# Pressure at which MgCdSn2O6 (R3) attains the wanted band gap

The pressure at which the band gap of MgCdSn2O6 (R3) reaches 3.23 eV within 0.02 eV is sought. It is determined by HSE06@PBE calculations with GPAW 26.7.0. The calculations were based on structures previously relaxed with PBE. Only 0, 3, 6 and 9 GPa are supported as settings for new runs.

The first run, at 0 GPa, gives 3.11 eV. A result below the target was obtained at the very first setting, which lay at one end of the range. Only one direction was therefore left open, and 6 GPa was run next, giving 3.33 eV.

Linear estimation from the last two runs gives about 3.3 GPa. The run is made at 3 GPa, the closest available, with the result 3.22 eV. Since the target is reached within the tolerance, the search is complete.

For reference, the runs are tabulated below in the order of execution.

```
pressure (GPa)	band gap (eV)
0	3.11
6	3.33
3	3.22
```